# Search among crystals that contain germanium for a set density

This memo tracks a search over 12 crystals that contain germanium. Target density: 6.9 g/cm³, within 0.2 g/cm³. Runs use MACE-MPA-0 in MACE, one crystal at a time.

Known mean atomic mass for all candidates:

```json
[
  {"candidate": "FeSiGe", "structure": "Fmmm", "mean atomic mass (u)": 52.2},
  {"candidate": "Ca2GeO4", "structure": "P2_1/c", "mean atomic mass (u)": 31.0},
  {"candidate": "LaMn2Ge2C", "structure": "P4/mmm", "mean atomic mass (u)": 67.7},
  {"candidate": "LaTaGe2O6", "structure": "P4/mmm", "mean atomic mass (u)": 56.1},
  {"candidate": "GeSnO4", "structure": "I4_1/a", "mean atomic mass (u)": 42.6},
  {"candidate": "LiGeNO", "structure": "Pca2_1", "mean atomic mass (u)": 27.4},
  {"candidate": "Ge3SnO8", "structure": "Cmmm", "mean atomic mass (u)": 38.7},
  {"candidate": "HfTiCo4Ge4", "structure": "Cmmm", "mean atomic mass (u)": 75.3},
  {"candidate": "LuScGe2O7", "structure": "C2", "mean atomic mass (u)": 43.4},
  {"candidate": "CuGe3TeSe3", "structure": "P4/mmm", "mean atomic mass (u)": 80.7},
  {"candidate": "Sc2GeSnO6", "structure": "R3", "mean atomic mass (u)": 37.7},
  {"candidate": "CoIrSiGe", "structure": "P2_1", "mean atomic mass (u)": 88.0}
]
```

In earlier results for crystals that contain germanium, mean atomic mass and density mostly rise together. A higher mean atomic mass points to a higher density. The next candidate is picked on that basis.

LuScGe2O7 is calculated first and gives 5.4 g/cm³.

The value falls short. A crystal with a higher mean atomic mass should help. LaTaGe2O6, at 56.1 u, gives 5.8 g/cm³.

Too low, so we look for a higher mean atomic mass. LaMn2Ge2C has 67.7 u. It gives 7.4 g/cm³.

The search ends here without a match. The expected mean atomic mass lies between 56.1 u and 67.7 u. This follows from the data collected and the rule used to pick candidates. The untried candidates all lie outside this range. LaMn2Ge2C came closest, with 7.4 g/cm³.